We search 9 point defects in crystals that contain titanium for a defect formation energy of 5.628 eV within 0.200 eV, running r2SCAN+rVV10 in the unnamed code on one candidate after another.

Earlier calculations supply the outward shift of the neighbours for every candidate. The table collects these values.

| candidate | crystal structure | defect | mean outward shift of neighbours (Å) |
|---|---|---|---|
| ZrTiNbN3 | Imm2 | Zr-on-Nb antisite, cell of 30 atoms | −0.003 |
| TiMoSe2S2 | P3m1 | S-on-Se antisite (next to 3 Ti), cell of 24 atoms | −0.034 |
| Ti2Al2NiCu2Ir | P-4m2 | Ni-on-Cu antisite (site 2 of 2), cell of 32 atoms | −0.011 |
| CaTi2PbO6 | P4mm | Ca-on-Ti antisite (site 2 of 2), cell of 40 atoms | 0.194 |
| ZrTiPb2O6 | P4mm | O vacancy (next to 1 Ti), cell of 29 atoms | 0.470 |
| ZrHfTi2W8 | P3m1 | W-on-Ti antisite (next to 3 Ti, 12 W and 1 Zr), cell of 36 atoms | −0.004 |
| HfTiPb2O6 | P4mm | O vacancy (next to 1 Hf), cell of 29 atoms | 0.235 |
| TiNbAl6 | C2/m | Al vacancy (next to 8 Al, 3 Nb and 1 Ti), cell of 23 atoms | −0.039 |
| PbTiO3 | P4mm | Pb vacancy, +2% biaxial strain in the (001) plane, cell of 39 atoms | 0.090 |

Among point defects in crystals that contain titanium, those with a larger outward shift of the neighbours mostly have a higher defect formation energy, according to earlier results. We use this to choose the next candidate. Starting with the W-on-Ti antisite in ZrHfTi2W8, we obtain 1.112 eV. That is too low, so the next candidate has a larger outward shift of the neighbours: the O vacancy in HfTiPb2O6, at 0.235 Å. It gives 5.721 eV. This crystal fits the target of 5.628 eV, and the search stops here.